Which shear strain between [110] and [001] gives SiC (zinc blende) a minimum direct gap of 4.900 eV? A deviation of up to 0.008 eV is accepted. The minimum direct gap is calculated with r2SCAN in VASP. Calculations can be done for 0, +0.75, +1.5 and +2.25 % and for no other setting.

A first calculation at 0 % gives 5.061 eV. The result is too high, and the first run sat at the edge of the range. So only one direction is left. Running +1.5 % gives 4.958 eV. Assuming a straight line through the last two runs, the target falls at about +2.34 %. The nearest setting, +2.25 %, gives 4.901 eV. So +2.25 % is the answer. It gives 4.901 eV, within tolerance.